Finding the biaxial strain in the (001) plane that gives Pd4Se (P-42_1c) a chosen density

For Pd4Se (P-42_1c), the density should reach 10.72 g/cm³, give or take 0.01 g/cm³. The setting varied is the biaxial strain in the (001) plane, and each run uses PBEsol in CP2K. Runs are available only at the following settings: -1, -0.5, 0, +0.5 and +1 %.

The search starts at 0 %, which gives 10.75 g/cm³. So far the result is too high. It is known that stretching a crystal usually lowers its density, which points the search toward +0.5 %. That run gives 10.72 g/cm³. This is close enough to 10.72 g/cm³, so no further runs are needed.